Target: a volume per atom of 30.6 Å³ (tolerance 0.7 Å³) among 12 crystals of space group Cm. I run PET-OMat-S+D3(BJ) in UPET on one candidate after another.

The candidates with their known mean atomic mass:

| candidate | mean atomic mass (u) |
|---|---|
| W3SeS5 | 87.87 |
| K2Na2H4SeS3 | 25.28 |
| Ga2Sb2Te3S3 | 86.19 |
| Sc5AlGaN7 | 29.97 |
| In4BSb2P3 | 80.65 |
| AlGa3S6 | 42.85 |
| GaSb2AsP2 | 75.02 |
| ScAlInN3 | 38.13 |
| Cd3HgTe2SeS | 113.01 |
| YSc2In3N6 | 50.61 |
| GaInO3 | 46.51 |
| In3Sb3Te8Se | 120.63 |

Among crystals of space group Cm, a higher mean atomic mass has mostly gone with a larger volume per atom in earlier results, so I let the mean atomic mass guide my choice.

1. I begin with YSc2In3N6 and get 12.5 Å³.
2. That is below the target. I move to a higher mean atomic mass and take In3Sb3Te8Se (120.63 u), which gives 30.0 Å³.

This is the crystal I was looking for, and the search ends after two runs.